# Searching crystals of space group Amm2 that contain arsenic for a given formation energy

One of 11 crystals of space group Amm2 that contain arsenic is to be found whose formation energy is -0.204 eV/atom, to within 0.020 eV/atom. r2SCAN calculations in VASP treat one candidate at a time. Known beforehand is the mean atomic mass of every candidate:

\begin{tabular}{lr}
\hline
candidate & mean atomic mass (u) \\
\hline
Ga3InAs4 & 78.0 \\
ZnSnAs2 & 83.5 \\
In8As5P3 & 86.6 \\
Ga4In4As3P5 & 69.9 \\
In4Sb3As & 112.4 \\
Al2InBSb2As2 & 71.6 \\
Ga3InSb3As & 95.5 \\
Ga8As5P3 & 64.1 \\
Al3B3AsN5 & 21.5 \\
Ca8BiAs3O2 & 56.2 \\
Al8As5P3 & 42.7 \\
\hline
\end{tabular}

In earlier results for crystals of space group Amm2 that contain arsenic, mean atomic masses and formation energies mostly rise together. A higher mean atomic mass thus suggests a higher formation energy.

1. Starting with Ga8As5P3, the calculation gives -0.476 eV/atom.
2. The value falls short of the target, so the choice moves to a higher mean atomic mass. ZnSnAs2 (83.5 u) gives -0.215 eV/atom.

The search is over: this is the crystal sought. Total: two runs.